**Work function across films with (10-10) faces that contain copper: search for a target value**

I wanted to find which of 12 films with (10-10) faces that contain copper has a work function of 4.167 eV, within 0.050 eV, calculating the work function for one candidate at a time with PBE in VASP 6.6.1. The table below gives the mean nearest-neighbour distance of each candidate, taken from earlier calculations.

| candidate | crystal structure | film | mean nearest-neighbour distance (Å) |
|---|---|---|---|
| Cu5W(10-10) | P6_322 | 11.7 Å | 2.533 |
| CuAuSnSb(10-10) | – | 8 Å, Sb at the surface | 2.657 |
| Zn3CuO4(10-10) | – | 11 Å, Cu at the surface | 1.939 |
| NiCuTeS(10-10) | – | 7 Å, S at the surface | 2.508 |
| Ni3Cu(10-10) | – | 9 Å, Cu at the surface | 2.476 |
| TiCuSn(10-10) | P6_3mc | 3.8 Å | 2.710 |
| NiCuTeSe(10-10) | – | 7 Å, Se at the surface | 2.549 |
| Cu3Au3Pb2Sb4(10-10) | – | 11 Å, Pb at the surface | 2.699 |
| CuSe(10-10) | NiAs type | 6.7 Å | 2.516 |
| InCuO2(10-10) | R-3m | 4.8 Å | 1.887 |
| CuSn(10-10) | NiAs type | 14.2 Å | 2.606 |
| CuRhO2(10-10) | R-3m | 5.4 Å | 1.864 |

Earlier results for films with (10-10) faces that contain copper link the two properties: a larger mean nearest-neighbour distance mostly means a smaller work function. I pick the candidate accordingly.

1. Starting candidate: NiCuTeS(10-10), result 5.287 eV.
2. The result is above the target. Next came Cu3Au3Pb2Sb4(10-10), with a larger mean nearest-neighbour distance of 2.699 Å, which gave 3.827 eV.
3. The two latest results, joined by a straight line, point to a mean nearest-neighbour distance of roughly 2.655 Å. I chose CuAuSnSb(10-10), whose mean nearest-neighbour distance of 2.657 Å is closest, and got 4.866 eV.

None of the candidates met the target of 4.167 eV. From the search rule and the results of three runs, I expect the wanted crystal to have a mean nearest-neighbour distance between 2.657 Å and 2.699 Å. No untried candidate lies in that interval. My closest result is 3.827 eV, for Cu3Au3Pb2Sb4(10-10).